Picking a crystal from films that contain oxygen by its electron affinity

I looked for a crystal among 9 films that contain oxygen with an electron affinity of 4.423 eV, give or take 0.090 eV. Each candidate was calculated in turn with BLYP in VASP. The crystal structures were relaxed with PBEsol before these calculations.

The band gap of each candidate is already known from earlier calculations, and I list it in the table below.

```
candidate        crystal structure                   film  band gap (eV)
HfSiO4(010)                   Cmmm                 13.0 Å            1.6
AlInCdO4(11-20)                R3m                  8.3 Å            1.3
ZrTiO4(100)                  I-4m2                  7.8 Å            3.0
HfO2(100)                        –  7 Å, O at the surface            3.6
InCu3O2(0001)                 R-3m                 13.0 Å            0.4
MgTiO3(0001)                   R-3                 18.5 Å            3.5
ZrO2(010)                     Pnma                  8.0 Å            4.6
BiAsO4(001)                 I4_1/a                  5.8 Å            2.7
La2MgTiO6(010)              P2_1/c                 11.1 Å            2.9
```

In earlier results for films that contain oxygen, the electron affinity is mostly smaller when the band gap is larger. This trend guides the choice.

I started with La2MgTiO6(010), which gives 2.688 eV. Since the result is below the target, I picked AlInCdO4(11-20), with a smaller band gap of 1.3 eV. Its result is 4.423 eV. That is close enough to 4.423 eV, so the search ends with this crystal.